### MnFe2Ni9 (Cmmm): finding the pressure that gives a chosen maximum atomic spin moment

We want to find the pressure at which MnFe2Ni9 (Cmmm) has a maximum atomic spin moment of 3.002 μB, allowing a tolerance of 0.005 μB. The calculations use LDA in FLEUR MaX-R8.1. These calculations start from structures that had previously been relaxed with PBEsol. The available settings for this search are 0, 3, 6 and 9 GPa, so the answer has to be taken from these alone.

The initial setting is 9 GPa, and it gives 2.904 μB. Since the value from the first run is too low and that run already used the end of the range, every remaining candidate lies on one side. The next candidate, 6 GPa, gives 2.938 μB.

A straight line through the last two runs reaches the target at about 0.4 GPa. The nearest available setting is 0 GPa, which gives 3.005 μB. This is within the tolerance, and the search ends with three runs in total.